**Matching a set Debye temperature among crystals of space group Cm**

Among 13 crystals of space group Cm, the search looks for a Debye temperature of 631.0 K, within 20.0 K. Each candidate is calculated in turn with MACE-MPA-0 in MACE. The mean nearest-neighbour distance of each candidate, known from earlier calculations:

| candidate | mean nearest-neighbour distance (Å) |
|---|---|
| Al2Ga5InAs8 | 2.488 |
| ZrHfTi4N6 | 2.118 |
| Al2Ga3InSb4As2 | 2.589 |
| Sc3AlIn3N7 | 2.205 |
| NbWSi3Ge | 2.646 |
| Ge2Sn2TeSe3 | 2.778 |
| Ru8Si7Ge | 2.461 |
| GaIn4Sb4As | 2.726 |
| LuNb2AlO8 | 1.932 |
| GeSn3C2 | 2.283 |
| AlIn5As6 | 2.594 |
| Nb4CN3 | 2.237 |
| Al4PN3 | 1.973 |

Earlier results show a pattern for crystals of space group Cm. Those with a larger mean nearest-neighbour distance mostly have a lower Debye temperature, which guides the next pick.

Calculated first, Al2Ga5InAs8 has a Debye temperature of 290.7 K. To bring the value up, Al4PN3 follows, whose mean nearest-neighbour distance of 1.973 Å is smaller. Result: 698.5 K. The last two results, on a straight line, call for a mean nearest-neighbour distance near 2.058 Å. ZrHfTi4N6 comes closest with 2.118 Å and gives 644.8 K. That matches the target of 631.0 K, so this is the crystal sought. The search ends after three runs.